We sought which of 12 crystals that contain fluorine has a band gap of 7.6 eV, within 0.2 eV, calculating the band gap one candidate at a time with LDA in the unnamed plane-wave code.

The previously known mean atomic masses of the candidates are collected in the following table.

<table>
<tr><th>candidate</th><th>mean atomic mass (u)</th></tr>
<tr><td>CsCdF3 (cubic perovskite)</td><td>60.46</td></tr>
<tr><td>MgF2 (rutile)</td><td>20.77</td></tr>
<tr><td>CsCaF3 (cubic perovskite)</td><td>46.00</td></tr>
<tr><td>KNiF3 (cubic perovskite)</td><td>30.96</td></tr>
<tr><td>NaF (CsCl type)</td><td>20.99</td></tr>
<tr><td>ScOF (P4/nmm)</td><td>26.65</td></tr>
<tr><td>CsSrF3 (cubic perovskite)</td><td>55.50</td></tr>
<tr><td>SiF4 (I-43m)</td><td>20.82</td></tr>
<tr><td>InF (zinc blende)</td><td>66.91</td></tr>
<tr><td>Hg3S2F2 (I2_13)</td><td>100.56</td></tr>
<tr><td>KCdCO3F (P-6m2)</td><td>32.93</td></tr>
<tr><td>BiOF (P4/nmm)</td><td>81.33</td></tr>
</table>

The choice among the candidates is guided by earlier results for crystals that contain fluorine, in which a higher mean atomic mass mostly came with a smaller band gap. A first calculation for KCdCO3F gives 2.0 eV. The value lies below the target, and the next candidate, SiF4, has a lower mean atomic mass of 20.82 u. It yields 7.7 eV. As this value agrees with 7.6 eV within the tolerance, this is the crystal sought, and the search ends here.